**Point defects in crystals that contain aluminium: selection by defect formation energy**

This section searches 8 point defects in crystals that contain aluminium for a crystal with a defect formation energy of -1.5 eV, allowing a deviation of 0.2 eV. Calculations with r2SCAN in the unnamed plane-wave code are carried out for one candidate after another. For each candidate, the maximum shift of a host atom has already been calculated. These values are given in the table that follows.

| candidate | crystal structure | defect | max. shift of a host atom (Å) |
|---|---|---|---|
| TiNbAl12W2 | Pmmm | Nb-on-W antisite, cell of 32 atoms | 0.0 |
| Sc2AlGaN4 | I-4 | Al vacancy, cell of 31 atoms | 0.5 |
| AlGaInSb3 | Cm | Ga-on-In antisite, cell of 36 atoms | 0.1 |
| Li3AlGa2O6 | Cm | O vacancy (site 3 of 4), cell of 35 atoms | 0.2 |
| AlIn2AsP2 | Cm | In-on-Al antisite, cell of 36 atoms | 0.2 |
| AlInIr6 | P4/mmm | Ir-on-Al antisite, cell of 32 atoms | 0.0 |
| AlIn6Sb7 | R3 | Al-on-In antisite (site 2 of 2), cell of 42 atoms | 0.1 |
| TaNb3Al12 | P2/m | Al vacancy (site 2 of 6), cell of 31 atoms | 0.1 |

Earlier results for point defects in crystals that contain aluminium show that those with a larger maximum shift of a host atom mostly have a higher defect formation energy. This guides the choice of candidates.

1. The search begins with the Ga-on-In antisite in AlGaInSb3, and the calculation gives 0.1 eV.
2. Because the last result is too high, the search moves to a crystal with a smaller maximum shift of a host atom, namely the Nb-on-W antisite in TiNbAl12W2 (0.0 Å). The result is -1.4 eV.

Since this result is within the tolerance of the target value, the search among the candidates is complete.